LAK calculations in VASP are run on 12 crystals that contain arsenic, one at a time, until one shows a minimum direct gap of 1.3 eV within 0.1 eV. The geometries come from a prior relaxation with PBEsol.

The table lists the known mean atomic mass of every candidate.

| candidate | mean atomic mass (u) |
|---|---|
| GaIn2As3 (I-4m2) | 87.35 |
| In8AsP7 (Fmm2) | 75.64 |
| Al4SbAs2P (Cm) | 51.31 |
| B3BiSbAs (P3m1) | 73.02 |
| GaAs (R-3m) | 72.32 |
| In3Sb2As (I-4m2) | 110.48 |
| TaAsO4 (Cmmm) | 53.31 |
| RbMg4ScAs4 (P2/m) | 52.73 |
| Al2In4Sb3As3 (P3m1) | 91.94 |
| Mg6As3P (R-3m) | 40.16 |
| AlBAs2 (R3m) | 46.91 |
| BaMn2As2 (I4/mmm) | 79.41 |

In earlier results on crystals that contain arsenic, the minimum direct gap was mostly smaller for those with a higher mean atomic mass. This trend guides the choice.

For In3Sb2As, the first candidate, the calculated minimum direct gap is 0.3 eV.

The last result is below the target, so GaAs follows, whose mean atomic mass of 72.32 u is lower. It yields 1.3 eV.

That matches the target of 1.3 eV, and the search among the crystals stops here.